**Matching a target maximum zone-centre phonon frequency without LO shift in MoSe2 (P6_3/mmc) by varying the biaxial strain in the (0001) plane**

Which biaxial strain in the (0001) plane gives MoSe2 (P6_3/mmc) a maximum zone-centre phonon frequency without LO shift of 349 cm⁻¹, within 1 cm⁻¹? To find out, we ran PET-MAD-S 1.6+D3(BJ) calculations in UPET 0.3.1 at several settings. We were able to run the calculations at -3, -1.5, 0, +1.5 and +3 %, and at no other settings.

The first run, at -3 %, gives 366 cm⁻¹. Since the value from the first run is too high and that run already used the end of the range, every remaining candidate lies on one side. The next candidate, -1.5 %, gives 361 cm⁻¹. A straight line through the last two runs reaches the target at about +2.1 %. The nearest available setting is +1.5 %, which gives 349 cm⁻¹. The search is therefore complete after three runs.